## Matching a wanted band gap within crystals that contain nitrogen

The goal is a crystal with a band gap of 0.6 eV. A deviation of up to 0.1 eV is accepted. There are 13 crystals that contain nitrogen to choose from. We calculate them one by one with LDA in CP2K.

The following table lists the mean nearest-neighbour distance of the candidates. All values come from earlier calculations.

\begin{tabular}{lrr}
\hline
candidate & structure & mean nearest-neighbour distance (Å) \\
\hline
B4As3N & P-43m & 1.8184 \\
Ga2InN3 & P6\_3mc & 1.9621 \\
AlB5N6 & Amm2 & 1.4636 \\
Y6ScGaN8 & C2/m & 2.3174 \\
YAl4BN6 & P3m1 & 1.8232 \\
AlGa3P2N2 & Cm & 2.0473 \\
BC2N & Pmm2 & 1.5337 \\
YN & P6\_3/mmc & 2.2828 \\
AlGaB2N4 & P3m1 & 1.6367 \\
AlB3N4 & Amm2 & 1.5885 \\
Mg2NCl & R-3m & 2.2846 \\
ScAl2InN4 & P3m1 & 1.9488 \\
TiN & P6\_3/mmc & 1.9927 \\
\hline
\end{tabular}

Earlier results for crystals that contain nitrogen show that those with a larger mean nearest-neighbour distance mostly have a smaller band gap. This guides the choice of candidate. For AlB3N4, the first candidate, the band gap is 3.2 eV. This is too high. So a crystal with a larger mean nearest-neighbour distance is next: YN, with a mean nearest-neighbour distance of 2.2828 Å. It gives 0.5 eV. This is the crystal that was looked for. The search took two runs.